### Pressure as a handle on the maximum zone-centre phonon frequency without LO shift of Si (Ia-3)

So, for Si (Ia-3), we're looking for the pressure where the maximum zone-centre phonon frequency without LO shift comes out at 474.0 cm⁻¹, within 0.9 cm⁻¹. Each run is a SCC-DFTB calculation in DFTB+. Before guessing, remember that the setting can only be 0, 1.5, 3 and 4.5 GPa, because those are the runs we are able to do.

First we try 4.5 GPa, which gives 486.5 cm⁻¹. Look at where we started: an end of the range, and the value was already too high. Only one direction is left, so we go to 3 GPa, which gives 480.5 cm⁻¹. If the change were linear, the target would be at about 1.4 GPa. Nearest to that is 1.5 GPa, and the run there gives 474.4 cm⁻¹. So we are within the tolerance of the target and can stop here.